Target formation energy for In2O3 (R-3c), varying the share of In replaced by Al

This search looks for the share of In replaced by Al that brings the formation energy of In2O3 (R-3c) to -3.14 eV/atom, within 0.07 eV/atom, using PBEsol in VASP 6.6.1. We can run at 0, 25, 50, 75 and 100 %, nothing in between.

First run at 25 % gives -1.99 eV/atom.
The value is above the target. A single run says nothing about direction, so 50 % is tried as well and gives -2.36 eV/atom.
Moving further in the same direction, to 75 %, gives -2.73 eV/atom.
The step helped but fell short. Continuing to 100 % gives -3.15 eV/atom.
Close enough to -3.14 eV/atom, and the search stops here.
Between the runs, exactly -3.14 eV/atom corresponds to about 99.4 %.